For LiRhO2 (R-3m), an elastic constant C12 of 142.99 GPa is targeted, with a tolerance of 1.00 GPa. The biaxial strain in the (0001) plane is varied, and each setting is calculated with PBEsol in Quantum ESPRESSO. Only the settings -3, -2, -1 and 0 % are accessible in the calculations.

The search begins at −2 %, which gives 136.19 GPa. The value falls short of the target. A second setting, 0 %, is tried to see how the result responds. It gives 121.63 GPa. The last two runs suggest, by a linear estimate, a setting of about −2.9 %. The closest available one is −3 %. It gives 142.70 GPa. The target was 142.99 GPa, and this result lies within the tolerance. The search therefore ends.

The table below lists every run described above, in the order in which it was made.

```json
[
  {"strain (%)": -2, "C12 (GPa)": 136.19},
  {"strain (%)": 0, "C12 (GPa)": 121.63},
  {"strain (%)": -3, "C12 (GPa)": 142.70}
]
```